This entry searches 11 crystals that contain lithium for a formation energy of -0.3436 eV/atom, allowing a deviation of 0.0800 eV/atom. Each candidate is calculated separately with PBEsol in VASP 6.6.1.

Earlier calculations provide the volume per atom for every candidate. These values are given in the following table.

```json
[
  {"candidate": "NaLi3AgBr2Cl3 (Imm2)", "volume per atom (Å³)": 19.95},
  {"candidate": "LiCd7 (P-6m2)", "volume per atom (Å³)": 20.11},
  {"candidate": "Ba6NaLiN2 (P-6m2)", "volume per atom (Å³)": 40.40},
  {"candidate": "NaLi7HfO6 (P1)", "volume per atom (Å³)": 9.45},
  {"candidate": "Li4CuAsF3 (P6/mmm)", "volume per atom (Å³)": 12.62},
  {"candidate": "LiMg2Pt (P6_3/mmc)", "volume per atom (Å³)": 17.47},
  {"candidate": "Li2ZnGe (F-43m)", "volume per atom (Å³)": 14.01},
  {"candidate": "Li7AgO4 (Cm)", "volume per atom (Å³)": 9.17},
  {"candidate": "LiFeAsO4 (Pnma)", "volume per atom (Å³)": 10.99},
  {"candidate": "LiScNbAlO6 (Pm)", "volume per atom (Å³)": 12.17},
  {"candidate": "NaLiCu2Te2 (P-3m1)", "volume per atom (Å³)": 20.40}
]
```

The selection is guided by a trend found earlier for crystals that contain lithium: those with a larger volume per atom tend to have a higher formation energy.

Starting with LiFeAsO4, one obtains a formation energy of -1.4405 eV/atom.

A larger volume per atom is called for, as the last value was too low. For NaLiCu2Te2, with a volume per atom of 20.40 Å³, the calculation gives -0.4910 eV/atom.

This is too low, so a crystal with a larger volume per atom is taken next: Ba6NaLiN2, whose volume per atom is 40.40 Å³. It gives -0.3088 eV/atom.

For Ba6NaLiN2 the result, -0.3088 eV/atom, is within the required tolerance. The search is complete after three runs.